The task is to pick, from 11 crystals that contain erbium, one with an elastic constant C11 of 239 GPa, allowing 8 GPa either way. The elastic constant C11 of each candidate is calculated with PET-OMat-S in UPET, one at a time. Earlier calculations already give the mean nearest-neighbour distance of each candidate, as listed in the following table.

| candidate | mean nearest-neighbour distance (Å) |
|---|---|
| ErAg4Re (F-43m) | 2.8684 |
| ErSc (WC type) | 3.3431 |
| ErNi4Re (F-43m) | 2.5555 |
| ErNbC2 (R-3m) | 2.3155 |
| ErYCdAg (F-43m) | 3.1855 |
| ErNbMo4 (F-43m) | 2.8415 |
| LiErTa (P6_3/mmc) | 2.8042 |
| Er2H2C (I-4m2) | 2.1873 |
| ErScGaAu (F-43m) | 3.0226 |
| ErSbO4 (I-4m2) | 2.0335 |
| ErYCdHg (F-43m) | 3.2214 |

Among crystals that contain erbium, earlier results show that the elastic constant C11 is mostly lower when the mean nearest-neighbour distance is larger. This guided which candidate we tried. The first candidate is ErSc, and its elastic constant C11 comes out as 78 GPa. Since we are below the target, we look for a smaller mean nearest-neighbour distance. For ErNi4Re it is 2.5555 Å, and the result is 231 GPa. This crystal is therefore the one we set out to find, with 239 GPa as the target, and no further candidates needed checking.